For Zr4ZnPt (C2/m), the thickness of a film with (100) faces giving a density of states near the Fermi level of 1.03 states/eV per atom within 0.02 states/eV per atom is sought by calculation (LDA, SIESTA). The crystal structures were relaxed beforehand with PBEsol. Available settings for the runs: 5.4, 10.9, 16.3 and 21.7 Å. No other values can be run.

At 16.3 Å the first run gives 1.12 states/eV per atom. The value is above the target, and the direction is not yet known. Second run at 10.9 Å gives 1.17 states/eV per atom. The value moved away from the target, so the next run is at 21.7 Å, on the opposite side. It gives 1.04 states/eV per atom. That meets the target 1.03 states/eV per atom within tolerance. Search stopped after three runs.

Below is a list of each run from first to last.

| thickness (Å) | DOS within 0.2 eV of the Fermi level (states/eV per atom) |
|---|---|
| 16.3 | 1.12 |
| 10.9 | 1.17 |
| 21.7 | 1.04 |